## A search through crystals that contain boron for a wanted value of maximum zone-centre phonon frequency without LO shift

Which of 11 crystals that contain boron has a maximum zone-centre phonon frequency without LO shift of 976 cm⁻¹, within 30 cm⁻¹? The maximum zone-centre phonon frequency without LO shift is calculated with PBEsol in VASP, one candidate at a time. To guide the search, we use the mean atomic mass of each candidate, which is already available:

<table>
<tr><th>candidate</th><th>mean atomic mass (u)</th></tr>
<tr><td>InB3N4 (P3m1)</td><td>25.41</td></tr>
<tr><td>WB (I4_1/amd)</td><td>97.33</td></tr>
<tr><td>AlBSb2 (R3m)</td><td>70.33</td></tr>
<tr><td>Al3B2As3P2 (R3m)</td><td>38.93</td></tr>
<tr><td>Li2YB2C (I4/mmm)</td><td>22.74</td></tr>
<tr><td>GaB2Sb3 (P3m1)</td><td>76.10</td></tr>
<tr><td>Al3BSb4 (Amm2)</td><td>72.35</td></tr>
<tr><td>LaVBN (P4/nmm)</td><td>53.67</td></tr>
<tr><td>Sc3BBi (Pm-3m)</td><td>70.93</td></tr>
<tr><td>RbBe2BO3F2 (R32)</td><td>22.26</td></tr>
<tr><td>BN (zinc blende)</td><td>12.41</td></tr>
</table>

Among crystals that contain boron, a higher mean atomic mass mostly goes with a lower maximum zone-centre phonon frequency without LO shift, according to earlier results. This helps us choose the next candidate.

The first candidate is Al3BSb4, and its maximum zone-centre phonon frequency without LO shift comes out as 488 cm⁻¹. The value falls short, which points to a crystal with a lower mean atomic mass. For InB3N4 (mean atomic mass 25.41 u) the calculation yields 1184 cm⁻¹. The linear estimate from the last two results is a mean atomic mass of about 39.44 u. We take Al3B2As3P2, whose mean atomic mass of 38.93 u is nearest, and obtain 733 cm⁻¹. The last step is to compare the remaining candidates with the range the search now calls for. By the search rule and the results so far, a mean atomic mass between 25.41 u and 38.93 u is needed to reach 976 cm⁻¹. None of the untried candidates has one. With three runs made in total, the search ends, and the closest result belongs to InB3N4, with 1184 cm⁻¹.